### The volume per atom across crystals that contain zirconium and how to hit a target

Which of 11 crystals that contain zirconium has a volume per atom of 11.885 Å³, within 0.500 Å³? We calculate the volume per atom for one candidate at a time with PBEsol in VASP 6.6.1.

For guidance, the table below gives the known mean atomic mass of every candidate.

| candidate | structure | mean atomic mass (u) |
|---|---|---|
| Zr7VN8 | P-3m1 | 50 |
| ZrHfO4 | P2_1/c | 56 |
| ZrTi7N8 | P2/m | 34 |
| Zr2N2O | Pm | 45 |
| ZrSiO4 | P2_1/m | 31 |
| LuZrRu2 | Heusler | 117 |
| ZrHf5N6O3 | Cm | 74 |
| ZrWSiC | R3m | 79 |
| KSrZrNbO6 | F-43m | 41 |
| YZrHf2 | P-6m2 | 134 |
| Ba2ZrSnSe6 | P4/mmm | 96 |

Earlier work on crystals that contain zirconium suggests a helpful rule for them: where the mean atomic mass is higher, the volume per atom is mostly larger as well. This guides the choice.

The search opens with ZrTi7N8, and its volume per atom is 9.636 Å³. That is too low, so we turn to a crystal with a higher mean atomic mass: Zr7VN8, whose mean atomic mass is 50 u. It gives 11.893 Å³. This is the crystal we were looking for, so the search stops here.